The objective is a volume per atom of 11.793 Å³ for AlGaIn2O6 (P-6m2), to within 0.030 Å³, by adjusting the pressure. Each run is an RPBE calculation in GPAW 26.7.0. Only the following settings can be evaluated: 0, 3, 6 and 9 GPa.

At 0 GPa, the initial run gives 11.980 Å³. At this stage the result is too high. It is known that pressure lowers the volume per atom. The search therefore moves to 3 GPa, where the value is 11.776 Å³. This is within the tolerance of the target, and the search ends.